# Density of states near the Fermi level as a selection criterion for crystals that contain nitrogen

From a set of 15 crystals that contain nitrogen, a crystal with a density of states near the Fermi level of 0.62 states/eV per atom, allowing a deviation of 0.02 states/eV per atom, is to be found. Each candidate is calculated individually in the unnamed plane-wave code at the r2SCAN+D3(BJ)+SOC level.

Earlier calculations provide the mean nearest-neighbour distance for each candidate. These values are collected below.

| candidate | structure | mean nearest-neighbour distance (Å) |
|---|---|---|
| Nb2VCN2 | I4/mmm | 2.0897 |
| Nb2MoCN2 | I4/mmm | 2.1348 |
| LuZrN2 | R-3m | 2.3015 |
| HfMoN2 | P-6m2 | 2.1842 |
| HfTi2MoN4 | Pmm2 | 2.1368 |
| Ti2RuMoN2 | Imm2 | 2.0680 |
| YZrN2 | R-3m | 2.3239 |
| Ti2NbMoN2 | Imm2 | 2.0517 |
| HfTi2VN4 | Pmm2 | 2.1122 |
| TiNb2CN2 | I4/mmm | 2.1200 |
| ZrNb2CN2 | I4/mmm | 2.1956 |
| ZrHfTi2N4 | Pmm2 | 2.1731 |
| Ti2VMoN2 | Imm2 | 1.9993 |
| ZrMoN2 | P-6m2 | 2.1821 |
| LaZrN2 | R-3m | 2.3685 |

Earlier results for crystals that contain nitrogen show that those with a larger mean nearest-neighbour distance mostly have a lower density of states near the Fermi level. This is used to guide the choice of candidates. The first candidate is LuZrN2, for which a density of states near the Fermi level of 0.23 states/eV per atom is obtained. A smaller mean nearest-neighbour distance is sought in the next candidate because the last result lies below the target. This leads to Ti2VMoN2, with 1.9993 Å, which gives 0.63 states/eV per atom. This crystal is therefore accepted as the one looked for, and the search is concluded.